The question was at which pressure the lattice parameter c of LiPN2 (I-42d) reaches 7.035 Å, within 0.010 Å. We answered it with PET-OMat-S calculations in UPET 0.3.1. The possible settings were 0, 5, 10, 15 and 20 GPa, and runs were restricted to these.

At 0 GPa, the first calculation gave 7.260 Å. Because pressure usually shortens the lattice parameters and the last result was too high, the next setting followed directly: 5 GPa. Its run gave 7.203 Å. A straight line through the last two runs reached the target at about 19.7 GPa. The nearest available setting was 20 GPa, which gave 7.035 Å. That result met the target of 7.035 Å, and no further runs were made.